**Zn2CdTe3 (P3m1): mean nearest-neighbour distance as controlled by strain along [1-100] under uniaxial stress**

The aim is to find the strain along [1-100] under uniaxial stress at which Zn2CdTe3 (P3m1) has a mean nearest-neighbour distance of 2.7047 Å (tolerance 0.0004 Å). Calculations were run with PBE in the unnamed plane-wave code. The available settings are limited to -2, -1, 0, +1 and +2 %.

Run 1 is at +2 % and gives 2.7054 Å. It is known that stretching a crystal usually moves its atoms apart. As the value at this point was too high, 0 % was chosen next and returned 2.7033 Å.

On a straight-line estimate the target falls at about +1.3 %, so the next run is at the nearest setting, +1 %. It gives 2.7044 Å. That lies close enough to 2.7047 Å, and the search stops after three runs.